# Selecting from crystals of three elements by effective electron mass

Which of 15 crystals of three elements has an effective electron mass of 0.12 mₑ, within 0.03 mₑ? We calculate the effective electron mass with r2SCAN+rVV10 in VASP, one candidate at a time. These calculations use structures relaxed earlier with PBEsol.

From earlier calculations, the candidates have the following minimum direct gaps:

| candidate | minimum direct gap (eV) |
|---|---|
| Pb7Bi4Se13 (C2/m) | 0.70 |
| YAlN2 (R-3m) | 2.55 |
| Al5GaN6 (P3m1) | 3.98 |
| InTlTe2 (I4/mcm) | 0.77 |
| Si3GeO8 (C2) | 5.43 |
| GeTeO4 (Cmmm) | 1.91 |
| SnSO (P2_13) | 0.68 |
| InBN2 (Pmn2_1) | 1.44 |
| ScAl3O6 (P-3m1) | 5.01 |
| Ga2TeS2 (I4_1md) | 2.49 |
| Si3Ge3N8 (C2) | 3.65 |
| Ga3InP4 (R3m) | 1.45 |
| ScInO3 (P6_3/mmc) | 2.91 |
| Cd5Te4Se (R3m) | 0.84 |
| ScIn3O6 (P-3m1) | 1.85 |

The choice follows a trend seen in earlier results for crystals of three elements. Those with a larger minimum direct gap mostly have a larger effective electron mass.

The first calculation treats ScInO3 and yields 0.31 mₑ.

The value is too high. Next comes Ga2TeS2, with a smaller minimum direct gap of 2.49 eV, and it gives 0.39 mₑ.

The result for Ga2TeS2 moves away from the target, against the rule of thumb, so the minimum direct gap does not decide everything. Since the value is too high, we choose Ga3InP4, whose minimum direct gap is smaller at 1.45 eV. Its result is 0.17 mₑ.

The last two results, joined by a straight line, call for a minimum direct gap near 1.21 eV. Among the candidates left, InBN2 at 1.44 eV comes nearest and gives 0.33 mₑ.

For InBN2, the value moves the wrong way. The minimum direct gap alone does not settle the outcome. Since the value is too high, we choose Pb7Bi4Se13, whose minimum direct gap is smaller at 0.70 eV. Its result is 0.16 mₑ.

That is too high, so the next candidate has a smaller minimum direct gap: SnSO, at 0.68 eV. It gives 0.09 mₑ.

The search stops at SnSO: its value of 0.09 mₑ meets the target.